**Finding the share of In replaced by Ga that gives AlIn3P4 (Amm2) a desired volume per atom**

At which share of In replaced by Ga does the volume per atom of AlIn3P4 (Amm2) come to 21.080 Å³, within 0.200 Å³? We settle this by calculations with LDA in CP2K 2026.2. Calculations are available only at the following settings: 0, 33.3, 66.7 and 100 %.

At 100 %, the first run gives 19.791 Å³. The opening run was placed at the edge of the range of settings. Its result fell short of the target, which leaves only the settings on one side to explore. Moving to 66.7 % gives 21.032 Å³. Since this agrees with 21.080 Å³ within the tolerance, the search is complete after two runs.